Controlling the band gap of GeBi3SbTe7 (P3m1) through the pressure

Which pressure brings the band gap of GeBi3SbTe7 (P3m1) to 0.71 eV, within 0.02 eV, was established by successive GLLB-SC calculations with GPAW. All calculations start from geometries that had been relaxed with rev-vdW-DF2. Only the settings 0, 1, 2 and 4 GPa can be examined, as the runs are restricted to these values.

Starting at 2 GPa, the calculation gives 0.55 eV.

To learn how the value responds, a second run at 1 GPa follows the first, too low, result. It gives 0.61 eV.

A linear estimate based on the two most recent runs places the target near -0.7 GPa, so the next calculation is made at 0 GPa, the closest available setting. It yields 0.71 eV.

This is close enough to the target of 0.71 eV, and the search ended after three runs.